## A survey of crystals that contain cadmium in search of a wanted elastic constant C13

Suppose we need a crystal with an elastic constant C13 of 30 GPa, within 3 GPa, from a set of 13 crystals that contain cadmium. Calculations with PBE in Quantum ESPRESSO 7.5 are done for one candidate after another.

The following table gives the volume per atom of the candidates, as found in earlier calculations.

| candidate | volume per atom (Å³) |
|---|---|
| ZrCdO3 (R32) | 13.723 |
| Cd6Te5Se (P31m) | 35.276 |
| Zn2CdHgS4 (P3m1) | 23.227 |
| Cd2TeSe (P-4m2) | 33.045 |
| CaZnCdS3 (P3m1) | 25.624 |
| CdSe (wurtzite) | 29.866 |
| ZnCdSeS (P3m1) | 24.799 |
| MgZn2CdO4 (P3m1) | 13.344 |
| Mg3Zn2CdSe6 (P3m1) | 26.216 |
| BeCdSeS (P3m1) | 21.435 |
| Cd3HgSeS3 (P3m1) | 27.252 |
| ZnCd2Te3 (P3m1) | 34.054 |
| RbScCdN2 (P-4m2) | 21.756 |

For crystals that contain cadmium, a larger volume per atom mostly goes with a lower elastic constant C13, as earlier results show. We use this to choose among the candidates.

The first candidate is BeCdSeS, and its elastic constant C13 comes out as 37 GPa.

Since the result is too high, we move to Zn2CdHgS4, whose volume per atom of 23.227 Å³ is larger. Its result is 40 GPa.

The result for Zn2CdHgS4 moved away from the target, against the rule of thumb, so the volume per atom is evidently not all that matters. Since the result is too high, we move to CaZnCdS3, whose volume per atom of 25.624 Å³ is larger. Its result is 35 GPa.

Joining the two most recent results by a straight line, the target should lie at a volume per atom of roughly 28.021 Å³. We therefore try Cd3HgSeS3 (27.252 Å³) and obtain 35 GPa.

The result is too high. Following the rule of thumb, we pick CdSe, which has a larger volume per atom of 29.866 Å³, and obtain 31 GPa.

It matches the target of 30 GPa, and the search stops with this crystal.